**Identification of a crystal with a target band gap among crystals that contain scandium**

The question to be answered is which of 12 crystals that contain scandium has a band gap of 0.56 eV, within 0.10 eV. The band gap is calculated for one candidate at a time with PBE in CP2K 2026.2. The following values of the formation energy are available from earlier calculations.

```json
[
  {"candidate": "MgScBiSb", "structure": "P4/nmm", "formation energy (eV/atom)": -0.3729},
  {"candidate": "Sr2ScSbO6", "structure": "I4/m", "formation energy (eV/atom)": -2.5731},
  {"candidate": "ScGe2Sb3Te4Se4", "structure": "C222", "formation energy (eV/atom)": -0.2848},
  {"candidate": "YSc2AlIn2N6", "structure": "C2", "formation energy (eV/atom)": -0.9595},
  {"candidate": "ScGa6InN8", "structure": "P-42m", "formation energy (eV/atom)": -0.5174},
  {"candidate": "ScAlIn2N4", "structure": "C2", "formation energy (eV/atom)": -0.5180},
  {"candidate": "Sc5InN6", "structure": "P2/m", "formation energy (eV/atom)": -1.5846},
  {"candidate": "ScAlGaInSe6", "structure": "Cm", "formation energy (eV/atom)": -0.7833},
  {"candidate": "Rb3ScI6", "structure": "Fm-3m", "formation energy (eV/atom)": -1.5463},
  {"candidate": "YSc2InN4", "structure": "P2/m", "formation energy (eV/atom)": -1.3198},
  {"candidate": "ScHf5", "structure": "P-62m", "formation energy (eV/atom)": -0.0083},
  {"candidate": "LaScO3", "structure": "I4/mcm", "formation energy (eV/atom)": -3.4470}
]
```

Among crystals that contain scandium, a higher formation energy has mostly been found to go with a smaller band gap. The choice of candidates is guided accordingly. A first calculation is made for Rb3ScI6, giving 2.35 eV. Since the result exceeds the target, the next candidate should have a higher formation energy. ScHf5 is chosen (-0.0083 eV/atom), and 0.00 eV is obtained. The linear estimate from the last two results is a formation energy of about -0.3748 eV/atom. Since MgScBiSb, at -0.3729 eV/atom, is the closest candidate remaining, it is calculated next, giving 0.00 eV. This is too low, so a crystal with a lower formation energy is taken next: ScAlGaInSe6, whose formation energy is -0.7833 eV/atom. It gives 0.58 eV. The search is concluded here, as this crystal gives the required value.